Among 11 crystals of two elements, we look for a refractive index at 589 nm of 3.505, within 0.070. Calculations with LAK in VASP 6.6.1 handle one candidate at a time. The following table shows the band gap of each candidate. These values come from earlier calculations.

\begin{tabular}{lrr}
\hline
candidate & structure & band gap (eV) \\
\hline
MgO & rock salt & 5.9 \\
Al2Mo3 & P4/mbm & 0.0 \\
SiO2 & P3\_221 & 6.5 \\
Mo3P2 & P4/mbm & 0.0 \\
Ti5Si3 & P6\_3/mcm & 0.0 \\
NiGe & Pnma & 0.0 \\
TiO2 & I4\_1/amd & 2.7 \\
TeO2 & P4\_12\_12 & 3.6 \\
Hf5Si3 & P6\_3/mcm & 0.0 \\
MgSe & rock salt & 2.6 \\
Ga2Mo3 & P4/mbm & 0.0 \\
\hline
\end{tabular}

The choice of candidates draws on a trend seen in crystals of two elements. There, a larger band gap mostly goes with a lower refractive index at 589 nm. We start with MgSe. The calculation gives 2.457. The result falls short. We turn to a crystal with a smaller band gap: Al2Mo3, at 0.0 eV. Its result is 3.503. That result is close enough to the target of 3.505. The search ends with this crystal.